Tuning ZrO2 (P4_2/nmc) to a chosen band gap by varying the share of Zr replaced by Sn

We want to find the share of Zr replaced by Sn that brings the band gap of ZrO2 (P4_2/nmc) to 4.0 eV, give or take 0.1 eV, using r2SCAN in the unnamed code. Runs can be done at 0, 25, 50, 75 and 100 %, but not at any setting in between or beyond.

We start at 0 % and get 4.6 eV.

Starting at one end of the range gave a value above what we want. From here the search can only go one way, so we try 25 %. The result is 4.5 eV.

We are getting closer but are not there yet. A run further on, at 50 %, gives 4.0 eV.

With 4.0 eV at 50 %, the target of 4.0 eV is met after three runs.

The runs discussed so far are summarised below in the order they were done.

```
share replaced (%)  band gap (eV)
0                             4.6
25                            4.5
50                            4.0
```